The task is to find the pressure at which the density of Pt (fcc) reaches 23.7 g/cm³, within 0.4 g/cm³. Calculations with PBE in the unnamed plane-wave code answer this. Calculations are available only at -2, -1, 0, 3, 7, 15, 30, 75 and 100 GPa.

At 100 GPa, the first run gives 25.9 g/cm³. A result that is too high calls for a change of setting. The change is chosen because pressure raises the density. 75 GPa is taken next. It yields 24.9 g/cm³. The straight line through the last two points gives 45.0 GPa. The nearest possible setting is 30 GPa. There the value is 22.7 g/cm³. Settings 30 GPa and 75 GPa are neighbours. One result lies above 23.7 g/cm³, the other below it. Both are outside the tolerance. The closer result belongs to 30 GPa and is 22.7 g/cm³. A linear estimate places the target at about 50.5 GPa.